Here the share of Cl replaced by I serves as the setting to be tuned. The goal is a density of 3.126 g/cm³ for LiCl (rock salt), within 0.100 g/cm³, as calculated with PBEsol in SIESTA. Only the settings 0, 25, 50, 75 and 100 % are accessible in the calculations.

The initial setting is 0 %. It gives 2.138 g/cm³. The first run was made at an extreme setting. Its result was too low. This left only the settings on one side as candidates. The next choice was 50 %, which gave 3.347 g/cm³. The target lies between the results at 0 % and 50 %. The next run is therefore at 25 %, between the two. It gives 2.798 g/cm³. The search ends without a setting that meets the target. The results for the neighbouring settings 25 % and 50 % enclose the target of 3.126 g/cm³. Both lie outside the tolerance. The better of the two is 50 %, which gives 3.347 g/cm³. Interpolating linearly between them gives about 40 % for the target.